### Which of the films that contain gallium meets a set ionisation energy

The aim was to find which of 9 films that contain gallium had an ionisation energy of 5.871 eV, within 0.030 eV. The ionisation energy was calculated for one candidate at a time with r2SCAN in the unnamed code. Before these calculations, the structures were relaxed with PBEsol.

For reference, the candidates' band gaps from earlier calculations were as follows.

| candidate | crystal structure | film | band gap (eV) |
|---|---|---|---|
| GaInSb2(11-20) | P3m1 | 8.9 Å | 1.14 |
| AlGaInAs3(110) | C222_1 | 11.0 Å | 0.46 |
| Ga5AsP4(11-20) | R3m | 7.8 Å | 1.40 |
| Ga5SbAs2P2(100) | Imm2 | 8.0 Å | 0.86 |
| Ga5InP6(010) | Cm | 11.7 Å | 1.30 |
| AlGaAg2As2I2(100) | C2 | 12.3 Å | 1.18 |
| Ga2AsN(11-20) | R3m | 5.4 Å | 0.63 |
| GaN(10-10) | wurtzite | 11.0 Å | 2.00 |
| Ga2AsP(110) | I-42d | 17.7 Å | 1.20 |

Earlier data on films that contain gallium linked a larger band gap with a higher ionisation energy in most cases. This relation, limited to films that contain gallium, directed the search.

First, GaInSb2(11-20) was calculated. Its ionisation energy came out as 4.956 eV.

The result lay below the target. The next candidate, GaN(10-10), had a larger band gap (2.00 eV) and gave 5.881 eV.

The match was found here, after two runs.